Here the aim is to adjust the share of S replaced by Se until the mean nearest-neighbour distance of NbS (WC type) comes within 0.006 Å of 2.546 Å. Each run is a calculation with PET-OMAD-S in UPET 0.3.1. Only the settings 0, 25, 50, 75 and 100 % are available for the calculations.

We begin at 50 % and obtain 2.520 Å.

So far the result is too low. To find out which direction raises it, we try 75 % and obtain 2.545 Å.

The value agrees with the target of 2.546 Å within the tolerance, which concludes the search after two runs.